At which biaxial strain in the (11-20) plane does the in-plane stress of VMoC (P3m1) come to 2.465 GPa, within 0.500 GPa? Calculations with PBE in Quantum ESPRESSO 7.5 answer the question. A run is possible at -1, -0.5, +0.5 and +1 %, and at no setting in between or beyond.

A first run at −1 % returns −5.651 GPa.

So far the result is too low. Because more stretching needs more tensile stress, the next run uses +0.5 % and obtains 2.650 GPa.

This value falls within the tolerance of the target, so the search ends here after two runs.

By interpolation, the value would be exactly 2.465 GPa at about +0.467 %.